One candidate at a time, r2SCAN+D3(BJ) calculations in the unnamed code give the substitution energy of 12 nitrogen-doped crystals, until one reaches 2.740 eV within 0.300 eV. Earlier calculations give the change in volume per atom of each candidate:

| candidate | crystal structure | defect | change in volume (%) |
|---|---|---|---|
| CdSn2O3 | C2/m | N-doped, cell of 36 atoms | 1.227 |
| CdSn5O6 | Pmm2 | N-doped, cell of 24 atoms | 0.471 |
| Ba2ScTaO6 | P4/mmm | N-doped, cell of 40 atoms | 0.447 |
| SnO | P4/nmm | N-doped, cell of 32 atoms | -1.583 |
| Ba2ZnMoO6 | Fm-3m | N-doped, cell of 40 atoms | 0.369 |
| ThB2C | R-3m | N-doped, cell of 24 atoms | -1.262 |
| W2Mo2TeS7 | P3m1 | N-doped, cell of 36 atoms | -1.052 |
| Sr2ZrHfO6 | I4/m | N-doped, cell of 30 atoms | 0.643 |
| NbS2 | CdI2 type | N-doped, cell of 27 atoms | 0.071 |
| Y2CS | R-3m | N-doped, cell of 28 atoms | -1.192 |
| TiS3 | P2_1/m | N-doped, cell of 32 atoms | -0.354 |
| Hf2TiC3 | I4/mmm | N-doped, cell of 30 atoms | -0.427 |

Previous work on nitrogen-doped crystals shows that their changes in volume per atom and substitution energies mostly increase together, which guides the selection.

For N-doped CdSn2O3, calculated first, the result is 3.639 eV. The last value is too high. A smaller change in volume per atom points to N-doped Sr2ZrHfO6, at 0.643 %, which gives 5.784 eV. Contrary to the expectation from its change in volume per atom, N-doped Sr2ZrHfO6 is further from the target. We continue with this in mind. Since the value exceeds the target, N-doped TiS3 follows, with a smaller change in volume per atom of -0.354 %. It yields 2.730 eV. That settles the search: this crystal is the one wanted.